Target: a mean nearest-neighbour distance of 2.565 Å within 0.010 Å, among 9 crystals of space group Pm. Each candidate was calculated individually with r2SCAN using VASP. The following table lists the known mean atomic mass of each candidate.

```
candidate    mean atomic mass (u)
Zn2Cd2Se3S                     78
ZrNb3C2N2                      53
Al2GaInAs3P                    62
HfTiSiGe                       82
AlIn5As5P                      84
CoNi3Si2Ge2                    55
Al2AsP                         40
AlIn7Sb7As                    110
Al2Ga2SbP3                     51
```

Earlier results for crystals of space group Pm show that those with a higher mean atomic mass mostly have a larger mean nearest-neighbour distance. This trend guided the choice of candidates. Starting with Al2GaInAs3P, the mean nearest-neighbour distance comes out as 2.439 Å. This is below the target, so a crystal with a higher mean atomic mass was chosen next: Zn2Cd2Se3S, whose mean atomic mass is 78 u. It gives 2.450 Å. The result is too low. The next candidate, AlIn5As5P, has a higher mean atomic mass (84 u) and gives 2.566 Å. This crystal meets the criterion, and the search stops here.